The question here is which of 11 crystals of space group I-42m has a band gap of 4.10 eV, within 0.20 eV. The band gap is calculated one candidate at a time with revPBE in GPAW. The crystal structures used here had been relaxed beforehand with PBEsol. Each candidate's mean atomic mass, which is known beforehand, is given below.

```
candidate   mean atomic mass (u)
SrHf2PbO6                     75
SrSn2PbO6                     63
K3VO4                         29
BaSrZr2O6                     50
Na3VO4                        23
MnIn2SnTe4                   114
MnAg2SnS4                     65
ZnTl2GeSe4                   108
Cs3VO4                        64
SrTi2PbO6                     49
SrCaSn2O6                     46
```

Since earlier results for crystals of space group I-42m show that a higher mean atomic mass mostly goes with a smaller band gap, the mean atomic mass serves as a guide in this search. Starting with SrTi2PbO6, we obtain a band gap of 1.93 eV. To bring the value up, we go to a lower mean atomic mass. The candidate Na3VO4, at 23 u, gives 3.97 eV. The search is complete after two runs, with this crystal as the result.